The biaxial strain in the (0001) plane is varied until the calculated volume per atom of GaInSbAs (P3m1) comes within 0.08 Å³ of 29.37 Å³. All runs use PBE in GPAW 26.7.0. The admissible settings for a run are limited to -3.6, -2.4, -1.2 and 0 %.

Starting at 0 %, the calculation gives 29.90 Å³. At this stage the result was too high. It is known that stretching a crystal usually gives it more volume. Accordingly, the search moved to -2.4 %, where the calculated value was 28.83 Å³. Drawing a straight line through the two latest results gives about -1.2 % for the target. The run is made at -1.2 %, the nearest available setting, and yields 29.36 Å³. This result lies within the tolerance, and the search ended.

In order of execution, the runs were as follows.

| strain (%) | volume per atom (Å³) |
|---|---|
| 0 | 29.90 |
| -2.4 | 28.83 |
| -1.2 | 29.36 |